Which of 10 crystals of space group I4/mcm that contain oxygen has a band gap of 1.9 eV, within 0.1 eV? To answer this, candidates are calculated one after another with LDA in GPAW. Before these calculations, the structures were relaxed with a different method, r2SCAN. The following table gives the known mean atomic mass of each candidate.

```
candidate  mean atomic mass (u)
SrPbO3                     68.6
CaPbO3                     59.1
SrHfO3                     62.8
AlBiO3                     56.8
BaZrO3                     55.3
SrSnO3                     50.9
ScBiO3                     60.4
SrTiO3                     36.7
CaZrO3                     35.9
GaBiO3                     65.3
```

The choice was guided by earlier results for crystals of space group I4/mcm that contain oxygen, among which those with a higher mean atomic mass mostly have a smaller band gap. The first calculation, for CaPbO3, gives 0.2 eV. The value lies below the target. The next candidate, SrSnO3, has a lower mean atomic mass of 50.9 u and gives 1.7 eV. Too low, so a crystal with a lower mean atomic mass is tried: SrTiO3, at 36.7 u, which gives 1.9 eV. The result matches the target of 1.9 eV within the tolerance, so this crystal is the one sought.